A target Debye temperature among crystals of space group Cm that contain germanium

The question is which of 10 crystals of space group Cm that contain germanium has a Debye temperature of 460.3 K, within 10.0 K. The Debye temperature is calculated with PET-OMat-S in UPET, one candidate at a time. The table below lists the mean nearest-neighbour distance of each candidate. These values come from earlier calculations.

```
candidate	mean nearest-neighbour distance (Å)
Si3GeSn2	2.48
HfTaSi3Ge	2.58
Si8Ge2SnC	2.25
Si7Ge5	2.39
Si4GeSnPbC5	1.99
Si5Ge3SnC3	2.06
Si3GeSn4	2.53
Ge3Sn2Te4Se	2.85
VMoSiGe3	2.64
Ge2SnTe2Se	2.80
```

Earlier results for crystals of space group Cm that contain germanium show a trend. Those with a larger mean nearest-neighbour distance mostly have a lower Debye temperature. This trend guides the choice of candidates.

The search starts with Si3GeSn2. The result is 335.4 K. The value is too low. The next crystal, Si8Ge2SnC, has a smaller mean nearest-neighbour distance of 2.25 Å. The result is 468.5 K. This crystal is the one that was searched for.